## Candidates for a target band gap among crystals of space group P3m1

The search covers 11 crystals of space group P3m1. Target: a band gap of 1.323 eV, tolerance 0.070 eV. Each candidate is calculated separately with vdW-DF-C09 in SIESTA 5.4.2. The geometries used here come from an earlier relaxation with PBE. The candidates and their known mean atomic mass values are as follows.

| candidate | mean atomic mass (u) |
|---|---|
| TiCu | 55.71 |
| TiSiC2 | 24.99 |
| Zr3CoNi2Si3 | 59.36 |
| Si2GeC3 | 27.47 |
| CoNiRuSi6 | 43.02 |
| MgZn3O4 | 35.56 |
| MgZn2O3 | 33.84 |
| Y2Al5BN8 | 27.22 |
| ScAlBN3 | 20.79 |
| AlGaInAs3 | 72.72 |
| MgZnCdO3 | 41.68 |

Among crystals of space group P3m1, mean atomic mass and band gap mostly move in opposite directions in earlier results: a higher mean atomic mass goes with a smaller band gap. The search uses this.

1. Starting with CoNiRuSi6, the calculated band gap is 0.000 eV.
2. To raise the value, a crystal with a lower mean atomic mass is taken: ScAlBN3, at 20.79 u. Its result is 2.131 eV.
3. By a linear estimate from the last two results, the target lies at a mean atomic mass near 29.22 u. Si2GeC3, at 27.47 u, is the closest remaining candidate and gives 1.846 eV.
4. Joining the last two results by a straight line gives a mean atomic mass of roughly 39.73 u for the target. The closest candidate left is MgZnCdO3, with 41.68 u. It gives 0.544 eV.
5. From a straight line through the two latest results, the target corresponds to a mean atomic mass of about 33.18 u. The next candidate is MgZn2O3, at 33.84 u, with a result of 1.299 eV.

This is the crystal sought, and the search ends.